For ScAlGaInO6 (R3) we are looking for the strain along [0001] under uniaxial stress that gives a density of 5.32 g/cm³, with a tolerance of 0.01 g/cm³. The calculations use MACE-MPA-0 in MACE. The list of possible settings is short: -3, -1.5, 0, +1.5 and +3 %. Nothing outside that list can be run.

Starting at 0 %, we get 5.37 g/cm³.

Here the physics tells us where to go: stretching a crystal usually lowers its density. Our value is too high, so we step to +1.5 % and get 5.32 g/cm³. Close enough, so no further runs are needed.